At which biaxial strain in the (111) plane does the band gap of MgO (rock salt) reach 4.79 eV, within 0.04 eV? We answer this with PBE calculations in VASP. The calculations can be set up for the following settings and no others: -2.4, -1.2, 0, +1.2 and +2.4 %.

The search begins at 0 %, with a result of 4.49 eV. The result falls short of the target. A second run at -1.2 % is needed to see the trend, and it yields 4.64 eV.

From the last two runs, a linear estimate gives roughly -2.4 %. The nearest setting is -2.4 %, with a result of 4.78 eV. The value is close enough to the target, so the search ends after three runs.